## Finding a crystal with a chosen formation energy among crystals that contain vanadium

This search covers 16 crystals that contain vanadium. The target is a formation energy of −0.68 eV/atom, within 0.09 eV/atom, calculated with PBE in VASP 6.6.1 for one candidate at a time. Earlier calculations give the volume per atom of each candidate, listed below.

| candidate | structure | volume per atom (Å³) |
|---|---|---|
| VCd7Ge | Cmmm | 21.8 |
| ZrV | Cmmm | 18.2 |
| Ti2TaVSi4 | Pmmm | 14.6 |
| V2HgP4O14 | P-1 | 12.9 |
| Li3VTe4O12 | P1 | 14.4 |
| K7VSb4 | Pmn2_1 | 38.8 |
| Mg3V2Ga | Fd-3m | 19.0 |
| ZrVWC2 | R3m | 12.3 |
| V4Mn3PbO12 | Im-3 | 10.5 |
| VPb3N3 | Cmcm | 19.1 |
| TiVSi2 | Cmmm | 13.8 |
| Ta2V3Si | P6_3/mmc | 14.8 |
| VFeCoGe | F-43m | 11.9 |
| V2GaN | P6_3/mmc | 11.8 |
| SmV2Fe10 | Immm | 13.0 |
| HoVB4 | Pbam | 9.9 |

The choice is guided by earlier results for crystals that contain vanadium: in these, a larger volume per atom mostly accompanies a higher formation energy. For the first candidate, K7VSb4, the formation energy is found to be −0.35 eV/atom. The result exceeds the target, so the search turns to a smaller volume per atom. With VCd7Ge, whose volume per atom is 21.8 Å³, the value is 0.17 eV/atom. With VCd7Ge, the value moved the wrong way, despite the guide. The volume per atom does not account for everything, and further candidates are calculated. As the value is above the target, TiVSi2 is tried next, having a smaller volume per atom (13.8 Å³). It yields −0.41 eV/atom. Drawing a straight line through the two latest results gives a volume per atom of about 10.1 Å³. HoVB4, with 9.9 Å³, is closest among those left and yields −0.72 eV/atom. This matches the target of −0.68 eV/atom within the tolerance, so the search is complete.